Finding the share of Sb replaced by P at which AlSb (zinc blende) reaches a target bulk modulus

To find the share of Sb replaced by P that gives AlSb (zinc blende) a bulk modulus of 72 GPa (within 2 GPa), I ran a series of PBEsol calculations in Quantum ESPRESSO 7.5. Only the following settings can be run: 0, 25, 50, 75 and 100 %.

A first run at 0 % comes out at 54 GPa. The first run used a setting at one end of the range, and its value came out too low. That leaves only the settings on one side, so the next run uses 50 %. It gives 67 GPa.

A straight line through the last two runs reaches the target at about 69 %. The nearest available setting is 75 %, which gives 76 GPa. The search ends without a match. Settings 50 % and 75 % are neighbours, and their results bracket 72 GPa, yet both fall outside the tolerance. Of the two, 75 % comes closest at 76 GPa. Interpolating linearly between them puts the target at roughly 64 %.